**Target effective hole mass in crystals that contain titanium**

This search looks for an effective hole mass of 1.646 mₑ, within 0.050 mₑ, among 13 crystals that contain titanium. Each candidate is calculated in turn, using LDA in SIESTA. The structures used here come from an earlier relaxation with PBE. Earlier calculations provide the minimum direct gap for all candidates, as listed here.

\begin{tabular}{lrr}
\hline
candidate & structure & minimum direct gap (eV) \\
\hline
Ba2ZrTiO6 & P4/mmm & 2.19 \\
ZrTiGe2O6 & P4/mmm & 1.45 \\
Ca2TiSnO6 & P4/mmm & 2.38 \\
Li5TiP3 & C2/c & 0.77 \\
SrCaTiO4 & I4mm & 2.05 \\
Ba2TiSnO6 & P4/mmm & 1.64 \\
SrTiAl2O6 & P4/mmm & 0.83 \\
Hf3TiO8 & Pmm2 & 2.76 \\
ZrTiSi2O8 & I-4m2 & 2.48 \\
HfTiSi2O8 & I-4m2 & 2.56 \\
BaTiAl2O6 & P4/mmm & 0.83 \\
Ba2SrTi3O9 & Pm & 2.72 \\
KScTi2O6 & Amm2 & 3.04 \\
\hline
\end{tabular}

The search relies on a rule for crystals that contain titanium. From earlier results, those with a larger minimum direct gap mostly show a larger effective hole mass. The first candidate is SrTiAl2O6. Its effective hole mass comes out as 0.621 mₑ. This falls short. The next candidate, Hf3TiO8, has a larger minimum direct gap of 2.76 eV. Its result is 1.673 mₑ. The search is complete. This is the crystal it was looking for.